At which pressure does the minimum optical phonon frequency of TiH2 (fluorite) come to 1162.7 cm⁻¹, within 3.0 cm⁻¹? I answered this with calculations using PBEsol in VASP. Only 0, 2, 4 and 6 GPa can be used as settings.

The first run, at 2 GPa, gives 1182.1 cm⁻¹. The first result exceeds the target. To find out which way to go, I made a second run at 0 GPa and obtained 1162.0 cm⁻¹. That is close enough to the target of 1162.7 cm⁻¹, and no further runs were needed.